Target mean nearest-neighbour distance of MgO (rock salt): search over share of Mg replaced by Zn

At which share of Mg replaced by Zn does the mean nearest-neighbour distance of MgO (rock salt) reach 2.1271 Å, within 0.0010 Å? Calculations with PBE in ABINIT answer this. The available settings are limited to 0, 25, 50 and 75 %.

At 75 % the result is 2.1541 Å. Run one, at the limit of the range, gave too high a value, which leaves the settings on one side. Of these, 50 % is next and yields 2.1425 Å. Taking the last two runs as a straight line, the target falls at about 17 %. The closest setting available, 25 %, yields 2.1365 Å. The change was in the right direction but insufficient, so 0 % is next: 2.1265 Å. That is close enough to the target, so the search stops here. Between the runs, 2.1271 Å is reached at about 1.5 % by interpolation.